### Reaching a wanted volume per atom in NbVP2 (Imm2) by adjusting the biaxial strain in the (001) plane

Our aim is to find the biaxial strain in the (001) plane at which NbVP2 (Imm2) has a volume per atom of 14.452 Å³, within 0.030 Å³. To this end we carry out a series of SevenNet-0 calculations in SevenNet 0.13.0. The only settings at which we can run the calculation are -4.5, -3, -1.5 and 0 %.

Our first run is made at -1.5 % and returns 14.637 Å³. To correct a value that is too high, we use the fact that stretching a crystal usually gives it more volume. It points to -3 % as the next setting, for which we find 14.456 Å³. Since this is within the tolerance of the target, the search ends at this point.